We search among 9 crystals that contain tellurium for one with a band gap of 2.631 eV within 0.060 eV, computing one candidate at a time with DSH in VASP. We first relax all structures with r2SCAN and then run the calculations on them.

The candidates and their known mean atomic mass are:

```
candidate     structure  mean atomic mass (u)
AlAgTeSe     I2_12_12_1                    85
Na3TeF            Pm-3m                    43
Mg2TeSe           I-42d                    64
Zn2TeSe           I-42d                    84
K3TeF             Pm-3m                    53
ZnTe        zinc blende                    96
MgZnTeSe             Cc                    74
Al2Cu2TeS3           C2                    51
ZnTe             P6_3mc                    96
```

Among crystals that contain tellurium, a higher mean atomic mass has mostly gone together with a smaller band gap in earlier results, and the search makes use of this. The search opens with ZnTe (zinc blende). Its band gap is 2.464 eV. To raise the result, we pick AlAgTeSe, whose mean atomic mass is lower at 85 u. The calculation gives 2.449 eV. The result for AlAgTeSe moves away from the target, against the rule of thumb. The mean atomic mass is not all that counts. We continue the search. To raise the result, we pick Zn2TeSe, whose mean atomic mass is lower at 84 u. The calculation gives 2.591 eV. That is within the tolerance, so the search has found its crystal.